Searching crystals that contain tantalum for a target elastic constant C44

Here I try to find, out of 9 crystals that contain tantalum, one whose elastic constant C44 is 108.39 GPa within 4.00 GPa. Each candidate is calculated separately with PET-OMat-S in UPET.

The table gives the formation energy of each candidate, taken from earlier calculations.

\begin{tabular}{lrr}
\hline
candidate & structure & formation energy (eV/atom) \\
\hline
TaNb2P3 & P-6m2 & -0.97 \\
HfTaSi2 & R-3m & -0.32 \\
Ta3Al5 & P4/mmm & -0.21 \\
TaVS8 & P422 & -0.48 \\
TaIrGe & half-Heusler & -0.58 \\
TaNbVN3 & P-6 & -1.02 \\
LiYTa & P6\_3/mmc & 0.45 \\
TaWN & R-3m & -0.43 \\
Ta5Mo3 & P4/mmm & -0.16 \\
\hline
\end{tabular}

For crystals that contain tantalum, a higher formation energy has mostly gone with a lower elastic constant C44 in earlier results, and this guided my choice.

For TaNb2P3, the first candidate, I get 180.90 GPa. Too high, so next comes HfTaSi2 with a higher formation energy of −0.32 eV/atom, giving 106.90 GPa. This is the crystal I was looking for.